# HfO2 (P2_1/c): effective electron mass controlled by strain along [010] under uniaxial stress

Target: an effective electron mass of 2.247 mₑ ± 0.200 mₑ for HfO2 (P2_1/c). Setting varied: strain along [010] under uniaxial stress. Method: PBE, run in VASP. The accessible settings are limited to -3, -1.5, 0, +1.5 and +3 %.

The search starts at 0 %, which gives 1.436 mₑ. The value is below the target, but one run cannot show the direction. At -3 % the result is 2.529 mₑ. The target lies between the results at -3 % and 0 %, so the next run is at -1.5 %. It gives 1.775 mₑ. The target 2.247 mₑ lies between the results of the neighbouring settings -3 % and -1.5 %, yet both miss the tolerance. Closest: -3 %, giving 2.529 mₑ. Linear interpolation puts the target at about -2.4 %.